Question: which of 10 crystals that contain phosphorus reaches a formation energy of -0.2893 eV/atom, to within 0.0200 eV/atom? Candidates are run one after another with LDA in VASP.

Here is the volume per atom for each candidate, taken from earlier calculations.

| candidate | structure | volume per atom (Å³) |
|---|---|---|
| OsPbAsP | P3m1 | 23.3 |
| AlTlAsP | R3m | 24.4 |
| AlInAsP | R3m | 23.6 |
| TaP | P-62m | 17.3 |
| Ga5SbAs2P2 | I-4m2 | 22.1 |
| TaCrWP3 | P3m1 | 13.7 |
| Al3AsPN | P3m1 | 17.3 |
| Ga3SbAsP | Imm2 | 23.0 |
| Hf2Ru2AsP | P-6 | 15.0 |
| Ta2W2Mo2As5P | Cm | 15.8 |

In earlier results for crystals that contain phosphorus, the ones with a larger volume per atom have mostly had a higher formation energy too. We use this to pick the next candidate.

We start with TaCrWP3, which gives -0.6926 eV/atom.

Since that is too low, we pick TaP, whose volume per atom is larger at 17.3 Å³. Its result is -0.3762 eV/atom.

The result is below the target, so the next candidate should have a larger volume per atom. Ga3SbAsP, with 23.0 Å³, comes out at -0.2353 eV/atom.

The result is above the target, so the next candidate should have a smaller volume per atom. Ga5SbAs2P2, with 22.1 Å³, comes out at -0.2786 eV/atom.

So this is the crystal we were looking for.